### Finding the strain along [100] under uniaxial stress that gives Ge4PbO9 (C2) a chosen band gap

I want to find the strain along [100] under uniaxial stress at which Ge4PbO9 (C2) has a band gap of 3.808 eV, within 0.005 eV. For this I use OFR2 in VASP. The crystal structures had been relaxed beforehand with a different method, r2SCAN. For this question I work with the settings 0, +1.2, +2.4 and +3.6 % only, because those are the ones at which a run can be done.

Starting at +3.6 %, I find 3.726 eV. My first run used a setting at one end of the range, and the value came out too low. That leaves settings on one side only, so I try +1.2 % next, which gives 3.809 eV. That meets the target 3.808 eV within the tolerance, and I stop.